We want the biaxial strain in the (001) plane at which TiTaMo4 (P2/m) has a density of 10.32 g/cm³, within 0.01 g/cm³. To find it, runs are made with PBE in VASP 6.6.1. Runs are possible at -1.5, -0.75, 0, +0.75 and +1.5 % and at no other settings.

Starting at 0 %, we obtain 10.48 g/cm³. The current value is too high. It is known that stretching a crystal usually lowers its density, so the appropriate next step is +1.5 %, for which the value is 10.32 g/cm³. That is close enough to the target to count, and the search ends here.